Goal: find a crystal among 12 crystals of space group Imm2 with a band gap of 1.0 eV ± 0.1 eV. Each candidate gets its own PBE run in GPAW. These runs start from structures that PBEsol had already relaxed.

Known mean atomic mass for all candidates:

| candidate | mean atomic mass (u) |
|---|---|
| Al2Ga3P5 | 41.8 |
| ZrHfTi2O8 | 41.1 |
| Hf2SiPbO8 | 60.0 |
| SiGe2SnO8 | 35.0 |
| Hg2SnTeSe2 | 134.2 |
| Ga2InP3 | 57.9 |
| Cd2SnTeSe2 | 104.8 |
| Cd5SeS4 | 76.9 |
| CdHg2Te3 | 149.4 |
| HfNbMoN3 | 68.2 |
| LiCuB2C2 | 19.4 |
| LaLuAl2O6 | 46.4 |

Past results on crystals of space group Imm2 point one way. A higher mean atomic mass usually comes with a smaller band gap, and that helps decide what to try. First candidate: CdHg2Te3. Its band gap comes out at 0.0 eV. That's too low, so next is a crystal with a lower mean atomic mass: Hg2SnTeSe2, at 134.2 u. It gives 0.0 eV. Too low. Going to a lower mean atomic mass, I picked Cd2SnTeSe2 (104.8 u), which gives 0.0 eV. The result is below the target, so the next candidate should have a lower mean atomic mass. Cd5SeS4 has 76.9 u and comes out at 1.0 eV. This crystal fits the target of 1.0 eV. The search ends here.